On the pressure at which Al2Au (antifluorite) attains a set lattice parameter a

For Al2Au (antifluorite), the pressure is varied until the lattice parameter a equals 5.99 Å within 0.01 Å. All runs use rSCAN in GPAW. Calculations are possible at 0, 1.5, 3 and 6 GPa and at no other setting.

At 0 GPa, the first result is 6.02 Å.

The value so far is too high. Since pressure usually shortens the lattice parameters, 1.5 GPa was run next. It gave 5.99 Å. With this, the target of 5.99 Å is matched within the tolerance. The search ends here.